The aim is to find the thickness of a film with (100) faces that gives SrAlGaSe4 (P4/nbm) a minimum direct gap of 3.224 eV, within 0.030 eV. This is worked out with a series of calculations using TASK in VASP 6.6.1. Before these calculations, the structures had been relaxed with HSE06. The possible settings are 3.8, 7.7, 11.5 and 15.3 Å. Runs at other values are not an option.

The search opens at 3.8 Å, with a result of 3.673 eV. The opening run sat at one end of the range of settings, and its value was too high. With only one direction left to explore, we move to 11.5 Å, which produces 3.236 eV. That is close enough, and the search ends.